Out of 11 crystals of three elements, we look for one with an effective electron mass of 0.974 mₑ, within 0.030 mₑ, and compute the effective electron mass one candidate at a time with GLLB-SC in GPAW. We take the crystal structures as relaxed beforehand with r2SCAN, and compute everything here on top of them.

The table below collects the minimum direct gap of each candidate, as earlier calculations give it.

\begin{tabular}{lrr}
\hline
candidate & structure & minimum direct gap (eV) \\
\hline
Si3Ge3N8 & C2 & 4.861 \\
Cs2TeCl6 & Fm-3m & 4.354 \\
Y2CdSe4 & spinel & 1.672 \\
ZrSi3O8 & Fmm2 & 8.947 \\
TaNO & P2\_1/c & 3.752 \\
Cd2SnO4 & Imma & 1.913 \\
Si3Sn3N8 & P-6 & 3.006 \\
Zn3Se2S & Cmc2\_1 & 2.776 \\
SnSiO4 & I-4 & 6.721 \\
CdSnF6 & R-3 & 7.449 \\
SrCa2N2 & P-3m1 & 3.971 \\
\hline
\end{tabular}

If we look at earlier results for crystals of three elements, a larger minimum direct gap mostly comes with a larger effective electron mass. We choose the next candidate with that in mind.

1. We try Zn3Se2S first and find 0.145 mₑ.
2. Since we're below the target, we try ZrSi3O8, with its larger minimum direct gap of 8.947 eV. It gives 0.969 mₑ.

This crystal meets 0.974 mₑ, and we need to look no further.